Data on Gd2TiN3 (Immm): biaxial strain in the (100) plane and the resulting volume per atom

The aim is to find the biaxial strain in the (100) plane at which the volume per atom of Gd2TiN3 (Immm) reaches 13.01 Å³, to within 0.04 Å³. The volume per atom is calculated with PBEsol in VASP. Calculations are available only at the following settings: -2, -1, 0, +1 and +2 %.

Starting at −2 %, the result is 12.46 Å³. It is known that stretching a crystal usually gives it more volume. With the current value too low, the next run therefore uses −1 % and returns 12.63 Å³.

A straight line through the last two runs reaches the target at about +1.2 %. The nearest available setting is +1 %, which gives 12.99 Å³. That is close enough to 13.01 Å³, and no further runs are made. In total three runs were needed.